# Search over pressure for a prescribed lattice parameter c of Al10WMo (P312)

Using Quantum ESPRESSO 7.5 with PBE, we determined which pressure brings the lattice parameter c of Al10WMo (P312) to 8.88 Å, allowing a deviation of 0.01 Å. Runs are available at 0, 4, 8 and 16 GPa and at no other settings.

The initial setting of 16 GPa results in 8.61 Å.

Because pressure usually shortens the lattice parameters, a result that is too low points towards 8 GPa. The calculation at that setting gives 8.73 Å.

A straight line through the last two runs reaches the target at about -2.0 GPa. The nearest available setting is 0 GPa, which gives 8.88 Å.

With 8.88 Å at 0 GPa, the target of 8.88 Å is reached. The search took three runs.